**A target minimum direct gap and where to find it among crystals that contain zinc**

Among 13 crystals that contain zinc, one is sought whose minimum direct gap is 1.1 eV within 0.1 eV. Calculations with PBEsol in GPAW 26.7.0 are run on one candidate after another.

We have the formation energy for all candidates from earlier calculations. They are listed here.

<table>
<tr><th>candidate</th><th>formation energy (eV/atom)</th></tr>
<tr><td>ZnBeTeS (Cm)</td><td>-0.6046</td></tr>
<tr><td>ZnO (wurtzite)</td><td>-1.4629</td></tr>
<tr><td>Zn4CdO5 (Cm)</td><td>-1.3545</td></tr>
<tr><td>ZnCd2F6 (Immm)</td><td>-2.1429</td></tr>
<tr><td>Zn4HgSe2S3 (Cm)</td><td>-0.6222</td></tr>
<tr><td>Mg3ZnO4 (C2/m)</td><td>-2.4207</td></tr>
<tr><td>Mg3ZnO4 (Cmmm)</td><td>-2.4202</td></tr>
<tr><td>Mg3ZnF8 (Pmmm)</td><td>-3.2137</td></tr>
<tr><td>Zn5HgTe5S (Cm)</td><td>-0.3764</td></tr>
<tr><td>Zn3Te2S (I-4m2)</td><td>-0.4950</td></tr>
<tr><td>MgZnH2F2 (Cmmm)</td><td>-1.4690</td></tr>
<tr><td>MgZn4O5 (I-4)</td><td>-1.6948</td></tr>
<tr><td>ZnHgS2 (P-4m2)</td><td>-0.5083</td></tr>
</table>

In earlier results for crystals that contain zinc, the minimum direct gap was mostly smaller where the formation energy was higher. This helps decide which candidate to try.

We start with Zn5HgTe5S and get 0.5 eV.

The result is too low. We move to Zn4HgSe2S3, whose formation energy is lower at -0.6222 eV/atom, and get 0.2 eV.

Zn4HgSe2S3 went the wrong way, which shows that the formation energy alone does not settle it. Since the result is too low, we turn to Zn4CdO5, which has a lower formation energy (-1.3545 eV/atom). It gives 0.3 eV.

Since the result is too low, we turn to MgZn4O5, which has a lower formation energy (-1.6948 eV/atom). It gives 1.1 eV.

This is the crystal we were looking for, so the search stops here.